Which of 9 crystals of space group R3c has a mean nearest-neighbour distance of 1.9464 Å, within 0.0400 Å? To find out, the mean nearest-neighbour distance was calculated for one candidate after another with PET-MAD-S 1.6 in UPET 0.3.1. Below is a table of the candidates with their mean atomic mass, which is already known.

```
candidate  mean atomic mass (u)
Cu3AsS3                   51.68
CaHgF3                    59.53
AlInO3                    37.96
SrHgBr3                  105.58
SrHgF3                    69.04
ZnSnO3                    46.42
LiNbS3                    39.21
LuAlO3                    49.99
SrHgCl3                   78.91
```

Earlier results for crystals of space group R3c show that those with a higher mean atomic mass mostly have a larger mean nearest-neighbour distance, and this was used to guide the choice of candidates.

The first candidate is SrHgBr3, and its mean nearest-neighbour distance comes out as 3.0263 Å.

As this is too high, a crystal with a lower mean atomic mass was needed, and LuAlO3, at 49.99 u, gives 1.9364 Å.

This is close enough to 1.9464 Å to meet the tolerance, so this crystal is the one that was wanted.